Finding a target volume per atom among crystals that contain silicon

Using UPET 0.3.1 with PET-MAD-S 1.6, we calculate the volume per atom of 12 crystals that contain silicon one at a time, until one reaches 10.3 Å³ within 0.4 Å³. For every candidate the mean atomic mass is known in advance, as listed below.

```
candidate   structure  mean atomic mass (u)
NbSi2Ge2C        P3m1                    51
Si3Pb            P3m1                    73
TiNbMoSi6          P2                    45
Hf3Si2         P4/mbm                   118
Si5Ge2C5         Pmm2                    29
ZrTi2MoSi4       Pmmm                    49
V6GaSi           Pm-3                    50
BaZn2Si2         Imm2                    65
Si4GePb2C5         Pm                    55
ZrSi5N8           I-4                    25
Cd4SiGeO8        P2/m                    48
ZrHfTi2Si8         Cm                    49
```

In earlier results for crystals that contain silicon, crystals whose mean atomic mass is higher mostly have a volume per atom that is larger. This gives us a reasonable order in which to try the candidates. The calculation for Hf3Si2 comes first and gives 17.9 Å³. This is too high, so we turn to a crystal with a lower mean atomic mass: Si3Pb, whose mean atomic mass is 73 u. It gives 24.9 Å³. The calculation for Si3Pb moved away from the target. This shows that the mean atomic mass is not the only thing that counts, and we continue. Since the value is too high, the next candidate should have a lower mean atomic mass. We take ZrSi5N8, with 25 u, which gives 10.5 Å³. With this, the target of 10.3 Å³ is met, and the search among the crystals ends.